### Which of the films that contain sulfur has the target electron affinity?

Using r2SCAN in VASP, we go through 10 films that contain sulfur one by one, looking for an electron affinity of 2.3 eV within 0.1 eV. All calculations start from structures relaxed with LDA.

The table below lists the band gap for each candidate, taken from earlier calculations.

```
candidate         crystal structure                    film  band gap (eV)
Na2S(110)              antifluorite                  20.3 Å          2.967
Ba2SrS3(001)                      –  9 Å, Ba at the surface          2.314
FeS2(001)                         –   8 Å, S at the surface          0.894
NaLuS2(11-20)                  R-3m                   7.6 Å          2.980
Fe3Te2S4(001)                     –  8 Å, Te at the surface          0.380
MgZn3CdS5(11-20)                R3m                   3.8 Å          3.061
SrPb2S3(001)                      –  9 Å, Pb at the surface          1.408
ZnS(10-10)                   P6_3mc                  10.8 Å          1.591
SrCa2S3(001)                      –  9 Å, Ca at the surface          2.922
ZrSnS4(110)                    Imma                  10.2 Å          1.465
```

Past results for films that contain sulfur point the way: a larger band gap has mostly come with a smaller electron affinity, and the choice follows from that.

The search begins with ZnS(10-10). Its electron affinity is 3.7 eV.

The value lies above the target, and SrCa2S3(001), whose band gap of 2.922 eV is larger, is tried next. The result is 2.3 eV.

This crystal meets the requirement, which finishes the search after two runs.